**Screening crystals that contain yttrium for a target volume per atom**

Using the unnamed code with r2SCAN, candidates from 8 crystals that contain yttrium are calculated one by one until one has a volume per atom of 11.41 Å³ within 0.30 Å³. Listed below: the known mean atomic mass of all candidates.

| candidate | structure | mean atomic mass (u) |
|---|---|---|
| Y4Zn2CuIr | R-3m | 92.77 |
| Y2Sc3Al3N8 | Pmm2 | 31.61 |
| YBiO4 | C2/c | 60.31 |
| YAuSe2 | P3m1 | 110.95 |
| YBiSeO2 | Cmcm | 81.77 |
| YMg2TaO6 | P4/mmm | 41.45 |
| Y2Si2O7 | C2/m | 31.45 |
| YCdPt2P | P4/nmm | 124.49 |

Guiding the choice is a trend from earlier results for crystals that contain yttrium: those with a higher mean atomic mass mostly have a larger volume per atom.

The first candidate is YBiSeO2, and its volume per atom comes out as 17.99 Å³.

That is too high, so a crystal with a lower mean atomic mass is next: Y2Sc3Al3N8, whose mean atomic mass is 31.61 u. It gives 11.20 Å³.

With a result matching 11.41 Å³, this crystal is the one looked for. It took two runs.